Matching a minimum direct gap within crystals of space group I-4

Target: a minimum direct gap of 1.338 eV ± 0.200 eV, among 15 crystals of space group I-4. Each minimum direct gap is calculated individually with HSE06@PBE in GPAW 26.7.0. Structure relaxation was done earlier, with PBEsol.

The mean atomic mass is available for each candidate beforehand:

| candidate | mean atomic mass (u) |
|---|---|
| LiAlGeO4 | 24.36 |
| LiLaW2S8 | 64.17 |
| Zr2HfSnS8 | 61.34 |
| MgAg2SiO4 | 41.52 |
| Zr2HfSnSe8 | 92.62 |
| Zr2HfSiO8 | 43.08 |
| ZnAl2Se4 | 62.18 |
| AlInAg2Se4 | 84.18 |
| BPO4 | 17.63 |
| Al5As4P | 46.56 |
| Li3InH8N4 | 12.48 |
| In2HgSe4 | 106.59 |
| SrZrHfPbO6 | 66.05 |
| MgCdSn2P4 | 62.25 |
| Zr2HfSnO8 | 50.64 |

The choice of candidate follows a trend seen in earlier results for crystals of space group I-4: a higher mean atomic mass mostly comes with a smaller minimum direct gap.

The first candidate is Zr2HfSnS8, with a minimum direct gap of 2.246 eV. Since the value is too high, we choose SrZrHfPbO6, whose mean atomic mass is higher at 66.05 u. The result is 4.893 eV. Contrary to the rule of thumb, SrZrHfPbO6 moved the result away from the target. The mean atomic mass alone does not decide. Since the value is too high, we choose In2HgSe4, whose mean atomic mass is higher at 106.59 u. The result is 1.307 eV. It is the crystal that was looked for, found after three runs.